At which pressure does the mean nearest-neighbour distance of MgZnNi (Imma) come to 2.483 Å, within 0.003 Å? The question was answered with LDA calculations carried out in CP2K 2026.2. Runs are available at 0, 3, 6, 9 and 12 GPa and at no other settings, which means the setting in question can only be one of these.

A first calculation at 3 GPa yields 2.515 Å. It is known that pressure usually brings the atoms closer together. With the current value too high, this pointed the search toward 9 GPa, and the run there gave 2.483 Å. This lies within the tolerance, so the search ends here after two runs.